We search 8 crystals that contain calcium for one with an elastic constant C11 of 452.56 GPa, within 10.00 GPa, computing candidates one by one with r2SCAN in VASP. Known values of the mean nearest-neighbour distance, taken from earlier calculations, are given for all candidates in the table.

| candidate | structure | mean nearest-neighbour distance (Å) |
|---|---|---|
| CaMgGe | half-Heusler | 2.927 |
| Ca3AsBr3 | Pm-3m | 2.964 |
| SrCaS2 | P4/mmm | 2.944 |
| CaSnO3 | cubic perovskite | 2.176 |
| CaTaNO2 | P4/mmm | 2.159 |
| CaB6 | Pm-3m | 1.868 |
| Ca4As2O | I4/mmm | 2.572 |
| CaCd2Sb2 | P-3m1 | 2.961 |

The choice is guided by earlier results for crystals that contain calcium: where the mean nearest-neighbour distance is larger, the elastic constant C11 is mostly lower. First up is SrCaS2: 104.77 GPa. The value lies below the target. Next is CaB6, whose mean nearest-neighbour distance of 1.868 Å is smaller, and it gives 449.75 GPa. This crystal is the one sought, so the search ends after two runs.